We search 13 crystals that contain selenium for a minimum direct gap of 0.87 eV, within 0.09 eV, using WC calculations in PySCF 2.15.1, one candidate after another. Before these calculations, the structures had been relaxed with another method, PBEsol. The mean atomic mass of each candidate is already known and is listed below:

| candidate | structure | mean atomic mass (u) |
|---|---|---|
| In4SeS3 | Pm | 79.3 |
| Zn2CdSe3 | P3m1 | 80.0 |
| Zn2SeS | P3m1 | 60.4 |
| Cd2SeS | P-4m2 | 84.0 |
| Pb2TeSe | P3m1 | 155.2 |
| CsKSe | half-Heusler | 83.7 |
| Cd2SeS | P3m1 | 84.0 |
| BaSe3 | P-42_1m | 93.6 |
| KLiSe | P4/nmm | 41.7 |
| Pb3TeSeS | P3m1 | 143.4 |
| Ge3TeSeS | Cm | 76.1 |
| BaSeO3 | P2_1/m | 52.9 |
| Zn2TeSe | P3m1 | 84.3 |

Earlier results for crystals that contain selenium show that those with a higher mean atomic mass mostly have a smaller minimum direct gap, and this guides the choice.

The search begins with CsKSe, whose minimum direct gap is 2.46 eV.

Too high. A higher mean atomic mass is needed, so Pb3TeSeS (143.4 u) is next, giving 0.20 eV.

Too low. A lower mean atomic mass is needed, so BaSe3 (93.6 u) is next, giving 0.93 eV.

This crystal matches the target of 0.87 eV within the tolerance, so it is the one we were looking for.